The goal is a minimum direct gap of 4.153 eV, within 0.003 eV, for LiHf2InO6 (R3). The setting to adjust is the strain along [0001] under uniaxial stress, and each run uses PBEsol in VASP 6.6.1. The settings that can be run are -2, -1, 0, +1 and +2 %, and nothing in between.

We start at 0 % and obtain 4.135 eV.

This is too low, and a single run does not show which way to go, so a second run is made at −1 %. It gives 4.152 eV.

At −1 %, with 4.152 eV, the target of 4.153 eV is met. The search took two runs.